Target: a density of 5.09 g/cm³ for GaN (zinc blende), within 0.10 g/cm³. Setting: share of Ga replaced by Al. Method: PBEsol in Quantum ESPRESSO. Calculations are available only at 0, 37.5, 50, 75 and 100 %.

Run one uses 50 % and gives 4.74 g/cm³. Too low so far. With one run, the way is unclear. We test 100 %, which gives 3.25 g/cm³.

The last two runs suggest, by a straight line, about 38 %. The closest setting we can use is 37.5 %. It yields 5.09 g/cm³. This value is close enough to 5.09 g/cm³. The search is complete after three runs.

The runs are summarized below in the order performed.

| share replaced (%) | density (g/cm³) |
|---|---|
| 50 | 4.74 |
| 100 | 3.25 |
| 37.5 | 5.09 |